Among 12 crystals of three elements, the task is to find one with a bulk modulus of 45 GPa, within 5 GPa. The bulk modulus is calculated with PBEsol in Quantum ESPRESSO, one candidate at a time. From earlier calculations, the mean nearest-neighbour distance is already known for each candidate. The values are as follows.

| candidate | structure | mean nearest-neighbour distance (Å) |
|---|---|---|
| ScAlN2 | P-4m2 | 1.97 |
| TiFeSb | half-Heusler | 2.54 |
| Mg4GeSn | P4/mmm | 2.81 |
| CaCdF4 | Cmmm | 2.23 |
| Al3SbAs2 | P3m1 | 2.49 |
| Zr2SN2 | P-3m1 | 2.26 |
| Ba2AuP | Heusler | 3.36 |
| Sc3SnB | Pm-3m | 2.49 |
| LiHF2 | R-3m | 1.36 |
| MgCoF4 | Cmmm | 2.00 |
| Sr3PbS4 | Pm-3m | 2.97 |
| WSi3C4 | P3m1 | 1.90 |

Among crystals of three elements, a larger mean nearest-neighbour distance has mostly gone together with a lower bulk modulus in earlier results, and the search uses this to choose the next candidate.

We start with Sc3SnB, which gives 89 GPa. This is too high, so the next candidate has a larger mean nearest-neighbour distance: Mg4GeSn, whose mean nearest-neighbour distance is 2.81 Å. It gives 48 GPa. The result lies within the tolerance, which makes this the crystal the search set out to find.